**Finding the share of Ge replaced by Sn that gives SiGe3S8 (C2) a chosen volume per atom**

For SiGe3S8 (C2), we need the share of Ge replaced by Sn at which its volume per atom comes to 25.49 Å³ within 0.20 Å³. We find it with PBE runs in SIESTA 5.4.2. Any run has to use one of 0, 33.3, 66.7 and 100 %.

At 66.7 %, the first result is 26.74 Å³. This lies above the target. A second run at 100 % sets the direction and gives 27.80 Å³. A straight line through the last two runs reaches the target at about 27 %. The nearest available setting is 33.3 %, which gives 25.59 Å³. That is close enough to the target of 25.49 Å³, and the search stops here.